With PBEsol in GPAW 26.7.0, the band gap of 13 crystals that contain scandium is calculated in turn to find one within 0.200 eV of 3.920 eV.

Earlier calculations give the mean nearest-neighbour distance of each candidate:

| candidate | structure | mean nearest-neighbour distance (Å) |
|---|---|---|
| La2ScTl9 | P-3m1 | 3.2614 |
| CsRb2ScF6 | I4/m | 2.2615 |
| YScAl2O6 | P-3m1 | 1.9259 |
| LuScS3 | Pnma | 2.5639 |
| ScInCu2O4 | P-3m1 | 1.9088 |
| ScMn2S3 | Immm | 2.5264 |
| CaSc2TiO6 | Imm2 | 1.9617 |
| KScSn2O6 | Amm2 | 2.0898 |
| ScBP2 | P-3m1 | 2.2352 |
| Sc2InN3 | C2/c | 2.2185 |
| Sc2V2CuPt | P4/mmm | 2.7153 |
| YSc | R-3m | 3.3489 |
| ScNbGe4 | I422 | 2.7275 |

The choice is guided by earlier results for crystals that contain scandium: where the mean nearest-neighbour distance is larger, values of band gap are mostly lower. The search starts with LuScS3: 1.471 eV. The value is too low, so YScAl2O6 is tried next for its smaller mean nearest-neighbour distance of 1.9259 Å. It gives 3.889 eV. YScAl2O6 gives 3.889 eV, which meets the target.